We looked for the biaxial strain in the (010) plane at which the in-plane stress of Ca3In2As4 (Pnnm) comes to 2.229 GPa, give or take 0.300 GPa. All runs were done with MACE-MPA-0 in MACE 0.3.16. We only have calculations at -3, -1.5, +1.5 and +3 %, so those are the settings to choose from.

Starting at -3 %, we get -3.011 GPa. The value so far is too low. Since more stretching needs more tensile stress, the next setting to try is -1.5 %, which gives -1.420 GPa.

A straight line through the last two runs reaches the target at about +1.9 %. The nearest available setting is +1.5 %, which gives 1.148 GPa. Going by a straight line through the last two runs, the target should be at about +2.8 %. Running at the nearest setting, +3 %, gives 2.121 GPa. It is within the tolerance, so the search is done after four runs.